Finding the strain along [001] under uniaxial stress that gives Ba2LaNbO6 (C2/m) the wanted minimum direct gap

The question addressed here is at which strain along [001] under uniaxial stress the minimum direct gap of Ba2LaNbO6 (C2/m) reaches 5.094 eV, within 0.005 eV, and calculations with GPAW 26.7.0 at the HSE06@PBE level are used to answer it. The geometries entering these calculations stem from an earlier relaxation with PBE. Only the settings -1.5, 0, +1.5 and +3 % are accessible to the calculations, which restricts the comparison to these points.

The search begins at +3 %, where the result is 4.997 eV. A value that is too low at the very end of the range leaves only the settings on one side to be tried, and the search accordingly moved to +1.5 %, where the result was 5.039 eV. On a linear estimate the target lies at about -0.5 %, and at 0 %, the nearest setting available, one obtains 5.071 eV. The last two results, joined by a straight line, point to a setting of about -1.1 %. The nearest one, -1.5 %, gives 5.092 eV. As this result falls within the tolerance around the target of 5.094 eV, the search stopped at this point.